Zr2In3Au3 (P-4m2): matching a target volume per atom through the share of Zr replaced by Hf

The task was to find the share of Zr replaced by Hf that brought the volume per atom of Zr2In3Au3 (P-4m2) to 19.742 Å³, within 0.020 Å³. Each run was a PET-MAD-S 1.6 calculation done in UPET. We could only run calculations at 0, 25, 50, 75 and 100 %, so we limited the search to these settings.

The first run, at 25 %, gave 19.925 Å³. The value was above the target, but a single run did not show the direction to move in. We tried 75 % next and got 19.732 Å³. That was close enough, and the search ended here.